This search looks for the strain along [0001] under uniaxial stress that brings the mean nearest-neighbour distance of AlGaO3 (R-3) to 1.905 Å. A deviation of up to 0.001 Å is accepted. All runs use PBE in VASP 6.6.1. Calculations could be carried out at -1.2, 0, +1.2 and +2.4 % and at no other settings.

We begin at 0 %. The result is 1.899 Å.

The result so far is too low. It is known that stretching a crystal usually moves its atoms apart. The next run therefore uses +1.2 %. It gives 1.902 Å.

By a linear estimate, the target lies at roughly +2.4 %. The run is made at +2.4 %, the nearest available setting. It returns 1.905 Å.

The result is within the tolerance. No further runs are needed.

The table below lists all runs described above, in the order in which they were made.

\begin{tabular}{lr}
\hline
strain (\%) & mean nearest-neighbour distance (Å) \\
\hline
0 & 1.899 \\
1.2 & 1.902 \\
2.4 & 1.905 \\
\hline
\end{tabular}